At which biaxial strain in the (0001) plane does the density of Ta2N (P-31m) reach 15.9 g/cm³, to within 0.1 g/cm³? Calculations with r2SCAN in VASP answer this. Runs are possible only at -1.5, -0.75, 0, +0.75 and +1.5 %.

Starting at -0.75 %, the value comes out at 15.7 g/cm³.

-1.5 % is tried next because the value so far is too low and stretching a crystal usually lowers its density. The result is 15.9 g/cm³.

The result is within the tolerance. The search is complete after two runs.